The aim was to find which of 10 crystals that contain titanium had a Debye temperature of 678.6 K, within 8.0 K. The Debye temperature was calculated for one candidate at a time with PET-MAD-S 1.6 in UPET.

Each candidate's mean atomic mass was known beforehand, as listed here.

| candidate | mean atomic mass (u) |
|---|---|
| Ti3VSi8 (Amm2) | 35 |
| HfTiN2 (C2/m) | 64 |
| Ti4C3N (Pm-3m) | 30 |
| Hf3TiMo2N6 (P-62m) | 72 |
| TiTaW6 (Pmmm) | 166 |
| ZrTiSiGe (Pm) | 60 |
| TiTaSi2Ge2 (C2) | 72 |
| Ti4Al3 (P6/mmm) | 39 |
| TiTaNb2C4 (P2/m) | 58 |
| Ti3NbSi2Ge2 (Pm) | 55 |

Candidates were chosen using a trend seen in earlier results for crystals that contain titanium, where a higher mean atomic mass mostly came with a lower Debye temperature.

The first calculation, for Hf3TiMo2N6, gave a Debye temperature of 605.1 K.

This was too low, so a crystal with a lower mean atomic mass came next: Ti3NbSi2Ge2, with a mean atomic mass of 55 u. It gave 466.4 K.

Contrary to the rule of thumb, Ti3NbSi2Ge2 took the value further from the target. The mean atomic mass alone did not decide the outcome, and the search went on. Since the value was too low, Ti4C3N was calculated next, as its mean atomic mass of 30 u was lower. The result was 921.2 K.

From the last two results, a straight line pointed to a mean atomic mass of about 43 u. The remaining crystal closest to this was Ti4Al3, with 39 u. Its result was 593.3 K.

The straight line through the two latest results met the target at a mean atomic mass of about 37 u, and Ti3VSi8, at 35 u, was the nearest candidate left. It gave 676.2 K.

The search ended here, since this crystal was the one being looked for.